# Search over strain along [010] under uniaxial stress for a chosen volume per atom in MgZn2CdO4 (Cm)

This section records a search for the strain along [010] under uniaxial stress that brings the volume per atom of MgZn2CdO4 (Cm) to 12.76 Å³, with a tolerance of 0.01 Å³. All runs use PBEsol in VASP. Calculations are available only at the following settings: -3, -1.5, 0, +1.5 and +3 %.

A first calculation at 0 % gives 12.88 Å³.

Because stretching a crystal usually gives it more volume, a value that is too high points the search towards −3 %, where the result is 12.76 Å³.

As this falls within the tolerance, the search is complete.